## Finding the biaxial strain in the (001) plane that gives SiO2 (Ima2) a set density

UPET calculations with PET-MAD-S 1.6+D3(BJ) guide the search. The target is a density of 1.93 g/cm³ for SiO2 (Ima2), within 0.01 g/cm³. We vary the biaxial strain in the (001) plane. Only a fixed set of settings is available: -3.6, -2.4, -1.2 and 0 %.

We begin with 0 %. This gives 1.90 g/cm³.

Our current result is too low. Because stretching a crystal usually lowers its density, we choose −1.2 % next. That run gives 1.95 g/cm³. Two neighbouring settings, −1.2 % and 0 %, enclose the target of 1.93 g/cm³. Still, both results miss the tolerance, and no setting lies between them. We take −1.2 % as the closest, at 1.95 g/cm³. The straight-line estimate for the target is about −0.7 %.